## Finding the pressure that gives BaSrHf2O6 (Imm2) a target lattice parameter b

We determine, through calculations with r2SCAN in the unnamed code, the pressure at which the lattice parameter b of BaSrHf2O6 (Imm2) equals 8.08 Å within 0.01 Å. Only the settings 0, 5, 10 and 20 GPa were available for the calculations, and any answer must be drawn from them.

Starting at 0 GPa, the calculation returns 8.24 Å. The value so far was too high. Because pressure usually shortens the lattice parameters, the next run used 10 GPa, which gave 8.08 Å. After two runs, the setting 10 GPa gives 8.08 Å, which meets the target of 8.08 Å.